Finding the pressure that gives YNbO4 (Cmmm) a target density

The question addressed here is what pressure gives YNbO4 (Cmmm) a density of 5.24 g/cm³, to within 0.01 g/cm³. Each step is a calculation with PBEsol, carried out in CP2K 2026.2. The available settings are limited to 0, 2.5, 5 and 7.5 GPa.

At 0 GPa, the starting point, the result is 5.17 g/cm³. The current value is too low, and pressure raises the density. The search therefore continued with 2.5 GPa, which produced 5.24 g/cm³. This meets the target within the tolerance, and the search finished after two runs.